## Screening silver-doped crystals by change in volume per atom

Our goal is a change in volume per atom of 0.81 %, within 0.20 %, among 13 silver-doped crystals. We run PBE in VASP 6.6.1 on one candidate at a time. We start from the distance to the site's neighbours of each candidate, which earlier calculations provide. The table shows the values.

| candidate | crystal structure | defect | mean distance to neighbours (Å) |
|---|---|---|---|
| Mg4SiGeO8 | Ima2 | Ag-doped, cell of 28 atoms | 2.253 |
| Cr2CuS4 | spinel | Ag-doped, cell of 28 atoms | 2.423 |
| Mg3Zn2CdO6 | P3m1 | Ag-doped, cell of 36 atoms | 2.248 |
| MgZnGe2O6 | R3 | Ag-doped, cell of 40 atoms | 2.265 |
| In | bcc | Ag-doped, cell of 32 atoms | 3.111 |
| SiGeO4 | Cmmm | Ag-doped, cell of 24 atoms | 2.036 |
| InHg | R-3m | Ag-doped, cell of 32 atoms | 3.071 |
| ZnHgC2O6 | R-3 | Ag-doped, cell of 40 atoms | 2.397 |
| KHgSb | P-6m2 | Ag-doped, cell of 24 atoms | 2.726 |
| AlCu | P4/mmm | Ag-doped, cell of 32 atoms | 2.758 |
| Cu3Sn2Bi | P-3m1 | Ag-doped, cell of 36 atoms | 2.728 |
| Au2Bi | cubic Laves | Ag-doped, cell of 24 atoms | 3.326 |
| K2MnTe2 | Ibam | Ag-doped, cell of 30 atoms | 2.873 |

Within silver-doped crystals, earlier results link the two properties. Crystals with a larger distance to the site's neighbours mostly have a smaller change in volume per atom, and we pick the next candidate with this in mind.

The first candidate is Ag-doped Mg4SiGeO8, and its change in volume per atom comes out as 3.52 %.

To bring the result down, we choose Ag-doped Cu3Sn2Bi, whose distance to the site's neighbours of 2.728 Å is larger. Its result is -1.47 %.

Fitting a straight line to the last two results gives a distance to the site's neighbours of about 2.511 Å. The best match left is Ag-doped Cr2CuS4 (2.423 Å), which comes out at 2.28 %.

The value is above the target, so we go to a larger distance to the site's neighbours. Ag-doped KHgSb, with 2.726 Å, gives -0.99 %.

After four runs, the search ends without a match. Going by the results so far and the rule we used to choose candidates, the crystal we want should have a distance to the site's neighbours between 2.423 Å and 2.726 Å, but none of the untried candidates falls in that range. The closest result was the one for Ag-doped Cr2CuS4, at 2.28 %.